**Share of In replaced by Al as a means of setting the Debye temperature of In4SbAsP2 (Pmm2)**

The question addressed here is what share of In replaced by Al gives In4SbAsP2 (Pmm2) a Debye temperature of 341.46 K, allowing a deviation of 8.00 K. It is answered by calculations with PET-OMat-S in UPET 0.3.1. Only the following settings can be computed: 0, 25, 50, 75 and 100 %.

Starting at 50 %, the calculation returns 300.50 K.

This is below the target. Since a single run does not show which direction to take, a second run is made at 100 %, giving 399.21 K.

A linear estimate from the last two results places the target near 71 %, so the next run is made at 75 %, yielding 341.22 K.

This result is close enough to the target, within the stated tolerance, and the search ends at this point.